Target: a volume per atom of 28.962 Å³ for Sc2Ge2Te5 (P-3m1), tolerance 0.040 Å³. Variable: biaxial strain in the (11-20) plane. Calculations: rev-vdW-DF2 in VASP 6.6.1. Runs are available only at the following settings: -1, -0.5, 0, +0.5 and +1 %.

At -0.5 %, the first result is 28.310 Å³. Stretching a crystal usually gives it more volume. With the value too low, this points to 0 % as the next setting. Result: 28.533 Å³. A straight line through the last two runs reaches the target at about +0.96 %. The nearest available setting is +1 %, which gives 28.969 Å³. This satisfies the tolerance, so no further runs are needed. Total: three runs.

For reference, the runs described above are tabulated here in chronological order.

<table>
<tr><th>strain (%)</th><th>volume per atom (Å³)</th></tr>
<tr><td>-0.5</td><td>28.310</td></tr>
<tr><td>0</td><td>28.533</td></tr>
<tr><td>1</td><td>28.969</td></tr>
</table>